**Matching a wanted band gap within a set of crystals of three elements**

In this section, 9 crystals of three elements were searched for one with a band gap of 3.114 eV to within 0.100 eV. The runs were made one after another with PBEsol0 in PySCF 2.15.1. The crystal structures had been relaxed beforehand with r2SCAN. The mean atomic mass of each candidate was already known and is listed in the following table.

```
candidate  structure  mean atomic mass (u)
InAuSe2        P-4m2                 117.4
Y3TlC          Pm-3m                  96.6
Pb3Se2S        P-3m1                 135.3
Li2CuSb        F-43m                  49.8
K2PdBr4       P4/mmm                  72.0
BaTiO3          P4mm                  46.6
Cd2SeS        P4/mmm                  84.0
Cu2HgBr4       I-42m                  92.5
Cu2HgCl4       I-42m                  67.1
```

Among crystals of three elements, a higher mean atomic mass had mostly gone with a smaller band gap in earlier results. The choice of candidates followed this trend.

For Cu2HgBr4, the first candidate, the band gap was 1.668 eV. Since the result was too low, the search moved to K2PdBr4, a crystal with a lower mean atomic mass of 72.0 u. Its value was 3.150 eV. This crystal matched the target, and the search was complete after two runs.